The question was at which strain along [0001] under uniaxial stress the lattice thermal conductivity at 300 K of GaBO3 (R-3c) reached 16.79 W/(m K), within 0.20 W/(m K). It was answered with PET-MAD-S 1.6 calculations in UPET 0.3.1. Runs were available for -1.6, -0.8, 0, +0.8 and +1.6 %, and only for these.

The first run, at 0 %, gave 15.89 W/(m K). The first value fell short of the target, and a second run at −0.8 % was needed to find the direction. It gave 16.83 W/(m K). Since this met the target within the tolerance, the search was complete after two runs.